### Target density: candidates from crystals of two elements

We are looking for a crystal with a density of 6.0 g/cm³, give or take 0.3 g/cm³, among 13 crystals of two elements. Each candidate is calculated in turn with PBEsol, using Quantum ESPRESSO 7.5.

Below, for each candidate, is its mean atomic mass, which is known beforehand.

```
candidate  structure  mean atomic mass (u)
La2Co3          Cmce                  90.9
ZnAu       NiAs type                 131.2
AgPb          P4/mmm                 157.5
Nb2O5           Pbam                  38.0
NbGa2         P6/mmm                  77.5
AlO             Immm                  21.5
SiPb           I-4m2                 117.6
RuO2        I4_1/amd                  44.4
GaP             Pa-3                  50.3
AlCu3           Pmmm                  54.4
MnO2           Fd-3m                  29.0
Ge3N2            R3m                  49.2
NbS          WC type                  62.5
```

Previous results suggest that, for crystals of two elements, the density is mostly higher where the mean atomic mass is higher. Candidates are picked with this in mind.

1. The calculation for AlO, the first candidate, gives 2.8 g/cm³.
2. Since that is too low, NbGa2 is run next for its higher mean atomic mass (77.5 u). It gives 8.2 g/cm³.
3. The last two results, joined by a straight line, point to a mean atomic mass of about 54.7 u. Running AlCu3 (54.4 u), the nearest remaining, gives 7.5 g/cm³.
4. As the result is above the target, the next candidate should have a lower mean atomic mass. MnO2, at 29.0 u, comes out at 4.5 g/cm³.
5. Linear estimate from the last two results: a mean atomic mass of about 41.7 u. The closest remaining candidate is RuO2, at 44.4 u, which gives 6.2 g/cm³.

This crystal is the one sought, and the search ends.